Which crystal should we pick? The candidates are 11 crystals of space group P6_3mc that contain sulfur. The goal is a minimum direct gap of 1.2 eV, within 0.1 eV. We compute the minimum direct gap of each candidate separately, with r2SCAN in VASP 6.6.1. Each candidate's mean nearest-neighbour distance is known from earlier calculations. The table lists them.

```
candidate  mean nearest-neighbour distance (Å)
MgCd2S3                                  2.497
LiCSN                                    1.476
CsTaS3                                   2.593
PbS                                      2.836
K6ZnS4                                   2.819
CuCSN                                    1.469
AgCSN                                    1.543
Zn3SeS2                                  2.351
ZnPbSeS                                  2.522
Li6ZnS4                                  2.366
AuCSN                                    1.513
```

Among crystals of space group P6_3mc that contain sulfur, a larger mean nearest-neighbour distance mostly goes with a smaller minimum direct gap. This guides our choice.

We start with K6ZnS4. The result is 2.4 eV.

Since the value exceeds the target, the next candidate should have a larger mean nearest-neighbour distance. This is PbS, at 2.836 Å, which yields 1.2 eV.

This crystal meets the target, 1.2 eV, and we stop after two runs.